## A target maximum zone-centre phonon frequency without LO shift among crystals of two elements

Using LAK in VASP, the maximum zone-centre phonon frequency without LO shift is calculated candidate by candidate until one of the 9 crystals of two elements comes within 10.0 cm⁻¹ of 143.9 cm⁻¹.

For each candidate, the table gives the mean atomic mass, which is known beforehand.

| candidate | structure | mean atomic mass (u) |
|---|---|---|
| NbP | I4_1md | 61.9 |
| LaB6 | Pm-3m | 29.1 |
| SrS | rock salt | 59.8 |
| TaN | rock salt | 97.5 |
| BaS | rock salt | 84.7 |
| CaS | rock salt | 36.1 |
| CsBr | CsCl type | 106.4 |
| AlSb | zinc blende | 74.4 |
| Rb2Te | antifluorite | 99.5 |

For crystals of two elements, earlier results suggest that the maximum zone-centre phonon frequency without LO shift is mostly lower where the mean atomic mass is higher. Candidates are chosen with this in mind.

1. First in line is CaS, with a maximum zone-centre phonon frequency without LO shift of 234.5 cm⁻¹.
2. The result exceeds the target. Moving to a higher mean atomic mass, the next candidate is NbP (61.9 u), which gives 381.0 cm⁻¹.
3. This does not fit the rule of thumb: the result for NbP is further from the target, showing that mean atomic mass alone does not settle it. The search continues. With the result too high, BaS follows, having a higher mean atomic mass of 84.7 u. It gives 146.1 cm⁻¹.

The search ends here, since this crystal meets the target of 143.9 cm⁻¹.